Problem: for CrN (I4/mmm), which pressure brings the density to 6.332 g/cm³ within 0.020 g/cm³? Each trial is a MACE-MPA-0 calculation in MACE. The available settings are limited to 0, 2.5, 5 and 10 GPa.

We begin at 10 GPa and obtain 6.655 g/cm³. With the value too high and given that pressure raises the density, the search moves to 5 GPa. Result: 6.519 g/cm³. Drawing a straight line through the last two points puts the target near −1.9 GPa. We run the nearest setting, 0 GPa, and get 6.333 g/cm³. This is within the tolerance, and the search stops here, after three runs.